The question is at which share of V replaced by Ta the lattice parameter a of TiV3O8 (P2/m) reaches 4.60 Å, within 0.01 Å. We answer it with PBE calculations in SIESTA. Only 0, 33.3, 66.7 and 100 % are possible settings for a run here.

We start at 66.7 % and get 4.73 Å.
Too high, and with a single point the direction is unclear. A second run at 100 % gives 4.87 Å.
Drawing a line through the last two points puts the target near 36 %. We take 33.3 %, the closest option, and get 4.66 Å.
Fit a straight line to the last two results and the target lands at roughly 14 %. At 0 %, the nearest setting, we get 4.60 Å.
That is within the tolerance, so the search stops here.

The table below lists every run described above, in the order they were made.

```
share replaced (%)  a (Å)
66.7                 4.73
100                  4.87
33.3                 4.66
0                    4.60
```